## Screening crystals of space group P6_3/mmc for a target Debye temperature

To find which of 15 crystals of space group P6_3/mmc reaches a Debye temperature of 916.8 K within 20.0 K, candidates are calculated in turn with PET-MAD-S 1.6 in UPET 0.3.1. For all candidates, the mean atomic mass is known in advance, as shown below.

| candidate | mean atomic mass (u) |
|---|---|
| InPd2 | 109.2 |
| Zr2TiN | 61.1 |
| Ti2Al3C4 | 25.0 |
| AlW3C2 | 100.4 |
| Li2MgPb | 61.3 |
| AlInO3 | 38.0 |
| NaCuAs | 53.8 |
| NaAuAs | 98.3 |
| MoB2 | 39.2 |
| ScZnAu | 102.4 |
| Ta4SiC3 | 98.5 |
| Zr4SiC3 | 53.6 |
| BaAgAs | 106.7 |
| CaLaSn | 99.2 |
| BaIn2P2 | 85.8 |

In earlier results for crystals of space group P6_3/mmc, candidates with a higher mean atomic mass have mostly had a lower Debye temperature. This is used here to narrow the choice. The search starts with MoB2. Its calculated Debye temperature is 830.7 K. Since the last result is too low, Ti2Al3C4 is chosen next for its lower mean atomic mass of 25.0 u. The calculation gives 910.9 K. The result falls within the tolerance, so this crystal is the one sought, found after two runs.